Among 13 crystals that contain oxygen, a crystal is sought whose bulk modulus is 223.93 GPa, to within 7.00 GPa. For this purpose the bulk modulus is calculated candidate by candidate with PBEsol using the unnamed code. The volume per atom of each candidate is known from earlier calculations and is listed in the table below.

```
candidate           volume per atom (Å³)
Ba2VMnO6 (P4/mmm)                  11.83
ScZrTaO6 (P4_2nm)                  12.07
CsRbO2 (Imm2)                      23.54
La2ScInO6 (P2_1/c)                 13.48
La2ReO5 (P4/n)                     14.33
MgZn4S3O2 (Imm2)                   16.13
TiFe2O4 (spinel)                   10.56
Ti3GeO8 (C2/m)                     10.12
Ba2RuPbO6 (P4/mmm)                 14.51
Be4Se3O (P-43m)                    13.88
Ag2H6SeSO10 (P1)                   11.51
Ti3Pb2O8 (C2/m)                    13.52
ScGaSiGeO7 (P1)                    11.30
```

The choice is guided by a trend seen in earlier results for crystals that contain oxygen: among them, a larger volume per atom mostly goes with a lower bulk modulus.

As the first candidate, ScGaSiGeO7 is taken. Its bulk modulus comes out as 147.99 GPa. Since the value falls short of the target, a candidate with a smaller volume per atom is chosen, namely Ti3GeO8 (10.12 Å³). The calculation yields 228.43 GPa. Since this value lies within the tolerance, the crystal is identified as the one that was sought, two runs having been made in all.